We want to find the biaxial strain in the (001) plane at which the band gap of SiGe5N8 (I-4) comes to 2.91 eV, to within 0.02 eV, and use r2SCAN calculations in the unnamed plane-wave code for this purpose. We cannot choose the setting freely, because runs are possible only at -1, 0, +1 and +2 %.

The first run, at +1 %, gives 2.65 eV. That is too low, and a single run does not show which way to move, so a second run follows at -1 %. It gives 2.91 eV. With this value inside the tolerance, the search is complete after two runs.